There are 8 crystals that contain gallium to choose from. The aim is a mean nearest-neighbour distance of 1.9793 Å, within 0.0200 Å. Candidates are calculated one after the other with LDA in CP2K.

The mean atomic mass requires no new calculation. The table shows it for every candidate.

```
candidate    structure  mean atomic mass (u)
AlGa5Sb5As        Pmm2                  88.3
Ga3AlAs4         P-43m                  67.0
Al3Ga4Sb7          R3m                  86.6
Ga2InSb2P         Imm2                  88.1
AlGa3TeSeS2         P1                  63.4
AlGa2BN4           R3m                  29.2
Al2Ga2SbN3          Pm                  44.6
AlGaInAs3         P3m1                  72.7
```

We draw on earlier results for crystals that contain gallium. In these, a higher mean atomic mass usually comes with a larger mean nearest-neighbour distance. The search is guided accordingly.

The first candidate is AlGa5Sb5As. Its mean nearest-neighbour distance comes out as 2.5842 Å.

This is too high. The next candidate should have a lower mean atomic mass. We take Al2Ga2SbN3, with a mean atomic mass of 44.6 u. It gives 1.9932 Å.

This is the crystal we were looking for.